# Finding the thickness of a film with (110) faces at which ZnS (zinc blende) reaches a target minimum direct gap

In this protocol the thickness of a film with (110) faces is varied until the minimum direct gap of ZnS (zinc blende), calculated with HSE06@PBE in GPAW 26.7.0, matches 3.65 eV within 0.03 eV. All calculations start from crystal structures that had been relaxed beforehand with r2SCAN. Runs are available at 3.9, 7.7, 11.6 and 15.4 Å and at no other setting.

At 11.6 Å, the starting point of the search, the result is 3.53 eV. The first value is below the target, and to learn which direction to take, we perform a second run at 15.4 Å, where the result is 3.48 eV.

Because the change took the value further from the target, the search turns to 7.7 Å, on the other side, which yields 3.64 eV. This lies within the tolerance around the target of 3.65 eV, so the search ends here after three runs.

The complete sequence of runs, from the first to the last, is given in the following table.

| thickness (Å) | minimum direct gap (eV) |
|---|---|
| 11.6 | 3.53 |
| 15.4 | 3.48 |
| 7.7 | 3.64 |